We look for the share of P replaced by As at which the volume per atom of AlGa3P4 (P-43m) equals 20.24 Å³, allowing a tolerance of 0.10 Å³. The answer comes from calculations with PET-MAD-S 1.6 in UPET. The runs were limited to 0, 25, 50, 75 and 100 %, and any answer has to be chosen from among these settings.

At 25 %, the starting point, the result is 20.93 Å³. That lies too high. To learn which way the value moves, a second run is made at 50 %. It gives 21.56 Å³. The direction was wrong. A run on the opposite side, at 0 %, gives 20.31 Å³. The run at 0 % gives 20.31 Å³, which meets the target. In total the search needed three runs.